**Finding the biaxial strain in the (001) plane that gives CsI (rock salt) a chosen in-plane stress**

For CsI (rock salt), we want the biaxial strain in the (001) plane that gives an in-plane stress of -0.50 GPa within 0.08 GPa. Calculations with MACE-MPA-0 in MACE settle this. Only the settings -3, -1.5, +1.5 and +3 % are available for runs.

We start at +3 % and obtain 0.67 GPa. The value so far is too high. Since more stretching needs more tensile stress, the next run uses +1.5 %, which gives 0.36 GPa. A linear estimate from the last two runs puts the target near -2.7 %. We run at -3 %, the closest setting available, and get -0.98 GPa. From the last two runs, a linear estimate places the target at about -1.4 %. At -1.5 %, the nearest available setting, we obtain -0.45 GPa. This is within the tolerance, so the search ends here.